Among crystals that contain oxygen, a crystal with the wanted shear modulus

This section searches 10 crystals that contain oxygen for one whose shear modulus is 108.4 GPa, within 3.0 GPa. Each candidate is calculated in turn with MACE-MPA-0 in MACE. The table below collects the volume per atom of the candidates, as found in earlier calculations.

```
candidate	structure	volume per atom (Å³)
Zn3CdSi2Ge2O12	P1	9.4
MgCu4O5	R3m	11.8
Pd4SeO3	I-42m	14.9
KNbSO2	P4mm	19.5
ZrHfN2O	I4mm	17.8
Sc2ZrO5	Cmc2_1	14.0
NaAg7O4	R-3m	19.1
Zr3HfO8	R-3m	11.3
LaAl2GaO6	R3	10.7
ScZn4AlO7	P6_3/mmc	11.7
```

Since earlier results for crystals that contain oxygen show that those with a larger volume per atom mostly have a lower shear modulus, the volume per atom of each candidate offered a guide to where its shear modulus would lie.

The search starts with ZrHfN2O, which gives a shear modulus of 30.5 GPa. With the value too low, a candidate with a smaller volume per atom follows. Zn3CdSi2Ge2O12, whose volume per atom is 9.4 Å³, gives 109.2 GPa. The crystal therefore meets the condition, and no further candidates need to be checked.